The task is to determine the biaxial strain in the (100) plane that brings the volume per atom of WMoSe2S2 (Cm) to 19.042 Å³ within 0.030 Å³. All runs use PET-MAD-S 1.6+D3(BJ) in UPET. The accessible settings are limited to -1, -0.5, 0, +0.5 and +1 %.

The first run, at +0.5 %, gives 19.466 Å³. The current value is too high. Since stretching a crystal usually gives it more volume, the next run uses −0.5 %. It gives 19.142 Å³. From a straight line through the two latest results, the target falls at roughly −0.81 %. The closest available setting is −1 %. It yields 18.985 Å³. The results for the adjacent settings −1 % and −0.5 % enclose 19.042 Å³, yet each lies outside the tolerance. The closest result belongs to −1 % and amounts to 18.985 Å³. Joining the two results by a straight line gives an estimate of about −0.82 % for the target.